Searching crystals of space group P3m1 for a target elastic constant C11

Which of 15 crystals of space group P3m1 has an elastic constant C11 of 126.68 GPa, within 20.00 GPa? Elastic constant C11 is calculated one candidate at a time with MACE-MPA-0 in MACE 0.3.16. The table gives the volume per atom of each candidate, taken from earlier calculations.

```
candidate,volume per atom (Å³)
AlIn5As2P4,26.5
VGaGeC,15.4
NbSi4Ge2C3,14.0
AlInBAs3,22.3
Sr3SiS,35.8
ZrNb2WN4,11.1
AlGa3In4N8,13.8
Hg3TeSeS,31.8
Al4Co3Ni4,12.1
NbMoN,12.7
Al2CoNi,12.9
Mg6TeSe3S2,26.9
MgPbS2,29.1
Hf2NbC2N,11.9
Co3Ni4Si4,11.4
```

Earlier results for crystals of space group P3m1 show that those with a larger volume per atom mostly have a lower elastic constant C11. This guides the choice.

1. First candidate: ZrNb2WN4, elastic constant C11 461.73 GPa.
2. To bring the result down, Hg3TeSeS was tried, having a larger volume per atom of 31.8 Å³. It gives 61.23 GPa.
3. By a straight line through the last two points, the target lies near 28.4 Å³ in volume per atom. MgPbS2 (29.1 Å³) is nearest and gives 52.85 GPa.
4. With MgPbS2 the result moved away from the target. So volume per atom is not all that counts, and the search continues. To bring the value up, we pick a crystal with a smaller volume per atom: AlIn5As2P4, at 26.5 Å³. This gives 102.10 GPa.
5. The result is too low, so VGaGeC follows, its volume per atom smaller at 15.4 Å³. Result 123.53 GPa.

That meets the target. The search ends with this crystal after five runs.